# Ni3PtSi3Ge (Pm): adjusting biaxial strain in the (001) plane to obtain a required density

For Ni3PtSi3Ge (Pm), the question is which biaxial strain in the (001) plane yields a density of 7.934 g/cm³, within 0.009 g/cm³. The answer is sought through rVV10 calculations performed with VASP. Only the settings -0.8, 0, +0.8 and +1.6 % are accessible to the calculations.

The run at +1.6 % returns 7.812 g/cm³. At this stage the result is too low. It is known that stretching a crystal usually lowers its density. The search therefore moves to 0 %, where the value is 7.932 g/cm³. This lies within the tolerance, and the search ends here.